Among 10 crystals of space group P3m1, one with a density of 4.48 g/cm³, within 0.10 g/cm³, was searched for by calculating candidates one by one with PBE+D3(BJ) in VASP 6.6.1.

Already known for all candidates, the mean atomic mass is shown below.

| candidate | mean atomic mass (u) |
|---|---|
| Al3B5Sb8 | 69 |
| TiMoSe3S | 69 |
| GaInSe2 | 86 |
| InAuSe2 | 117 |
| AuBiTe2 | 165 |
| Hf4TeSe6S | 112 |
| InAuO2 | 86 |
| Hf3Ta2Se4S6 | 94 |
| InAuS2 | 94 |
| Zn2NCl | 45 |

Among crystals of space group P3m1, a higher mean atomic mass has mostly gone with a higher density in earlier results. The search was guided by this relation.

The first candidate, TiMoSe3S, gives a density of 5.82 g/cm³. Being too high, the value calls for a lower mean atomic mass. For Zn2NCl, with 45 u, the result is 4.51 g/cm³. Since its value matches the target of 4.48 g/cm³ within the tolerance, this crystal is the one that was looked for.